# Finding a match for a specified volume per atom among crystals that contain thallium

To find a crystal among 14 crystals that contain thallium whose volume per atom equals 19.30 Å³ within 0.60 Å³, we calculated the volume per atom candidate by candidate using PBE+U in VASP.

The mean atomic mass of each candidate is already known and is listed in the following table.

```
candidate,structure,mean atomic mass (u)
Sr4Mn2TlO9,Fmm2,50.55
VMn3TlO6,Cm,46.92
V2TlAgO6,C2/c,51.01
Pr4EuZnTl2,I4/mcm,148.72
V3Tl2BiO8,C2/m,64.18
MnTl3F6,R-3,78.21
VTlOF4,P2_1/c,49.62
Tl3FeF6,Fm-3m,78.30
Sr2Tl2NiO6,I4/mmm,67.15
GaTl2CoF7,Imma,60.95
Cr2Tl2As2O7,P1,59.58
Cr2TlMo4O17,P-3m1,40.17
Nd2EuIn2Tl3,Cmcm,160.40
CrTl2AgF6,Fm-3m,68.26
```

Since earlier results for crystals that contain thallium show that a larger volume per atom is mostly found where the mean atomic mass is higher, the search was directed accordingly.

The initial calculation, for V2TlAgO6, gives 16.71 Å³.

The value falls short of the target, and we therefore selected CrTl2AgF6, whose mean atomic mass of 68.26 u is higher. Its calculation gives 17.01 Å³.

As the value lies below the target, the search continued with Tl3FeF6, which has a higher mean atomic mass of 78.30 u and gives 19.53 Å³.

With agreement within the tolerance, this crystal is the one sought, found after three runs.